The aim was to identify the biaxial strain in the (0001) plane at which Zn3HgS4 (P3m1) has a density of 5.17 g/cm³, within 0.01 g/cm³. To this end, Stillinger-Weber calculations were carried out with LAMMPS. Only the settings -1.5, -0.75, 0, +0.75 and +1.5 % could be sampled in the calculations.

A first run at +1.5 % gave 5.10 g/cm³. The value obtained so far was too low. Since stretching a crystal usually lowers its density, the search moved to +0.75 %, which gave 5.14 g/cm³. A straight line through the last two runs reaches the target at about +0.19 %. The nearest available setting, 0 %, gave 5.17 g/cm³. The deviation from the target of 5.17 g/cm³ is smaller than the tolerance, and the search was stopped at this point.

A complete list of the runs, given in the order of execution, is provided in the table below.

```
strain (%)  density (g/cm³)
1.5                    5.10
0.75                   5.14
0                      5.17
```